Search over 11 crystals of space group Cm for a band gap of 2.788 eV, within 0.100 eV. Method: mBJ. Program: VASP 6.6.1. One candidate per run. Relaxation of the structures was done earlier, with PBE. The mean atomic mass of each candidate is already known:

| candidate | mean atomic mass (u) |
|---|---|
| InTlBi2F8 | 74.10 |
| Cd4Se3S | 89.83 |
| AlGaIn3As2P3 | 68.39 |
| CdSnO3 | 55.82 |
| Rb6AlTlO6 | 60.01 |
| ScAl4GaN6 | 25.55 |
| MgSn2Pb2Te2Se3 | 116.82 |
| TaNbS5 | 62.02 |
| YAl2Ga4InN8 | 40.54 |
| ZnCdSn2O6 | 51.12 |
| ScAlGa6In4N12 | 46.57 |

For crystals of space group Cm, earlier results indicate that the band gap is mostly smaller where the mean atomic mass is higher. The search uses this to decide which candidate to try.

1. Run 1 is TaNbS5. Its band gap comes out as 0.842 eV.
2. Too low, so the search moves to a lower mean atomic mass. ScAl4GaN6 has 25.55 u and gives 4.512 eV.
3. Linear estimate: a mean atomic mass of about 42.68 u. Nearest remaining candidate: YAl2Ga4InN8, with 40.54 u. Result: 2.786 eV.

This crystal meets the target. Done.